# Search over strain along [1-100] under uniaxial stress for a chosen volume per atom of Ga2SeS (P3m1)

The aim was to find the strain along [1-100] under uniaxial stress at which the volume per atom of Ga2SeS (P3m1) reached 23.33 Å³, within 0.02 Å³. Calculations with PBE+D3(BJ) in GPAW 26.7.0 were used. Runs were possible only at -1, 0, +1 and +2 %.

A first calculation at +1 % returned 23.20 Å³. The last value came out too low. As stretching a crystal usually gives it more volume, the appropriate side was clear, and +2 % produced 23.32 Å³. That met the target of 23.33 Å³ within the tolerance, which closed the search.